The task is to find, among 12 sheets that contain sulfur, a crystal with a minimum direct gap of 0.6 eV, within 0.1 eV. We calculate the minimum direct gap for one candidate after another, with r2SCAN+D3(BJ) in the unnamed plane-wave code.

From earlier calculations, the mean nearest-neighbour distance of each candidate is already known. The values are listed below.

```json
[
  {"candidate": "Sb6Te4Se4S", "form": "2 layers", "mean nearest-neighbour distance (Å)": 2.88},
  {"candidate": "Au2SO4", "form": "2 layers", "mean nearest-neighbour distance (Å)": 1.65},
  {"candidate": "HfTiSe2S2", "form": "2 layers", "mean nearest-neighbour distance (Å)": 2.50},
  {"candidate": "Sb4Te3Se2S", "form": "2 layers", "mean nearest-neighbour distance (Å)": 2.88},
  {"candidate": "Nb2SeS3Br4", "form": "2 layers", "mean nearest-neighbour distance (Å)": 2.43},
  {"candidate": "ZrS3", "form": "2 layers", "mean nearest-neighbour distance (Å)": 2.34},
  {"candidate": "Pt2Sn3S10", "form": "2 layers", "mean nearest-neighbour distance (Å)": 2.47},
  {"candidate": "ZrHf2TiS8", "form": "single layer", "mean nearest-neighbour distance (Å)": 2.50},
  {"candidate": "W2Mo3Se7S3", "form": "2 layers", "mean nearest-neighbour distance (Å)": 2.47},
  {"candidate": "W2TeS3", "form": "2 layers", "mean nearest-neighbour distance (Å)": 2.45},
  {"candidate": "Zr2Hf3SeS9", "form": "2 layers", "mean nearest-neighbour distance (Å)": 2.55},
  {"candidate": "In4TeSeS2", "form": "3 layers", "mean nearest-neighbour distance (Å)": 2.58}
]
```

In earlier results for sheets that contain sulfur, crystals whose mean nearest-neighbour distance is larger mostly have a minimum direct gap that is smaller. This gives us a reasonable order in which to try the candidates.

For ZrHf2TiS8, the first crystal we calculate, the minimum direct gap is 1.0 eV.

The result is above the target. We therefore choose a candidate with a larger mean nearest-neighbour distance, namely In4TeSeS2 at 2.58 Å, and obtain 1.3 eV.

For In4TeSeS2, the value went the wrong way, contrary to the rule of thumb. The mean nearest-neighbour distance evidently does not decide everything, and the search goes on. We are above the target, and a crystal with a larger mean nearest-neighbour distance comes next: Sb6Te4Se4S, at 2.88 Å. Its result is 0.6 eV.

Since this falls within the tolerance, this crystal is the answer, found after three runs.